At which pressure does AlB2N3 (Cmcm) reach a lattice parameter b of 14.354 Å, within 0.004 Å? rev-vdW-DF2 calculations in VASP 6.6.1 answer this. The calculations can be run at 0, 2, 4 and 8 GPa and at no other setting.

At 0 GPa: 14.377 Å. Because pressure usually shortens the lattice parameters, a value that is too high calls for 4 GPa. Result: 14.336 Å.

A straight line through the last two runs reaches the target near 2.2 GPa. The nearest available setting, 2 GPa, gives 14.356 Å. The result is close enough to 14.354 Å, so the search is complete after three runs.